The target is a minimum direct gap of 4.04 eV ± 0.02 eV for Sc3InO6 (Cm). The required biaxial strain in the (010) plane is found from r2SCAN+rVV10 runs in VASP 6.6.1. Geometries come from an earlier relaxation with PBE. Calculations are available only at 0, +1.2, +2.4 and +3.6 %.

A first calculation at 0 % yields 4.14 eV.

An end setting was tried first, and its result exceeded the target. Settings on one side are left, so +1.2 % is run next, yielding 4.03 eV.

This meets the target of 4.04 eV within tolerance, ending the search after two runs.

Interpolated, the setting for exactly 4.04 eV is about +1.09 %.